Out of 9 crystals that contain copper, we look for a crystal whose density comes to 10.5 g/cm³, allowing 0.2 g/cm³. Its density is computed candidate by candidate with PBE in VASP.

For each candidate, the mean atomic mass is known in advance, as shown in the following table.

```
candidate   structure  mean atomic mass (u)
InCu3AuBi       P-6m2                   119
CuAg5Bi2         Pmm2                   128
ScGaCu2O4        P312                    38
CoCu3N            R3m                    53
Mn2In8CuAg       P422                   100
Al5CuIr         P-6m2                    56
YCoCuP2         I-4m2                    55
AlCo2Cu          P3m1                    52
Li3CuB4C4        P2/m                    15
```

Since earlier results for crystals that contain copper show that a higher mean atomic mass mostly goes with a higher density, the mean atomic mass of each candidate serves as a guide in choosing which one to try.

Our first calculation is for Mn2In8CuAg, and it returns a density of 7.7 g/cm³. Since the value lies below the target, we turn to a crystal with a higher mean atomic mass, namely CuAg5Bi2 with 128 u, and obtain 10.3 g/cm³. With that, the search is over, since this crystal matches the target within the tolerance after two runs.